Using VASP 6.6.1 with PBE+D3(BJ), we searched for the pressure that brought the density of MgCd2Sn3O6 (P4mm) to 6.33 g/cm³, within a tolerance of 0.04 g/cm³. Only the settings 0, 1.5, 3 and 4.5 GPa were available for the calculations.

A first calculation was performed at 0 GPa and yielded 5.96 g/cm³. Because pressure raises the density and the last result was too low, the search proceeded to 1.5 GPa. This run gave 6.22 g/cm³. The last step went in the right direction but not far enough, so the next run was made further on, at 3 GPa. It gave 6.43 g/cm³. No setting satisfied the tolerance. The target of 6.33 g/cm³ fell between the results for 1.5 GPa and 3 GPa, which are neighbours among the available settings. 3 GPa gave the nearest value, 6.43 g/cm³. A straight-line interpolation between the two results reached the target at about 2.3 GPa.

The following table records every run described above, in chronological order.

```
pressure (GPa)  density (g/cm³)
0                          5.96
1.5                        6.22
3                          6.43
```